The question here is the biaxial strain in the (0001) plane at which the volume per atom of NbWMo (P3m1) comes to 16.062 Å³, within 0.010 Å³. It is answered by calculations with SCAN in VASP 6.6.1. Calculations can be done at -3, -2, -1 and 0 % and at no other setting.

Starting at −3 %, the result is 15.965 Å³.

It is known that stretching a crystal usually gives it more volume. With the current value too low, the search continues at −2 %, which yields 16.055 Å³. This meets the target. The setting −2 % gives 16.055 Å³, reached in two runs.